For La3Ta2N3O4 (I-4m2), the question is which strain along [110] under uniaxial stress yields a volume per atom of 14.082 Å³ within 0.007 Å³. Calculations with r2SCAN, carried out in the unnamed plane-wave code, provide the answer. No settings other than -2.25, -1.5, -0.75 and 0 % were considered in the runs.

The search opens with a run at 0 %, which gives 14.136 Å³. The current value is too high, and the physics offers a clear guide here: stretching a crystal usually gives it more volume. Following this, the search turns to -1.5 %, where the value is 14.066 Å³. Since the results at -1.5 % and 0 % bracket the target, we try -0.75 %, which lies between them, and obtain 14.100 Å³. No available setting meets the target of 14.082 Å³ within the tolerance. The results for the neighbouring settings -1.5 % and -0.75 % bracket it, but both miss. Of the two, -1.5 % comes closest, giving 14.066 Å³, and linear interpolation places the target at roughly -1.15 %.